### Finding the biaxial strain in the (001) plane for a set minimum direct gap in CaF2 (rutile)

Runs with PBE in Quantum ESPRESSO determine the biaxial strain in the (001) plane at which CaF2 (rutile) has a minimum direct gap of 6.764 eV, within 0.005 eV. Runs are possible at 0, +1.2, +2.4 and +3.6 % only.

The initial setting is +2.4 %, and the result is 6.705 eV. That falls short of the target. To learn which way to go, a second run at +1.2 % follows and returns 6.737 eV. A straight line through the last two runs reaches the target at about +0.2 %. The nearest available setting is 0 %, and it gives 6.765 eV. This result is close enough to 6.764 eV, and the search ends after three runs.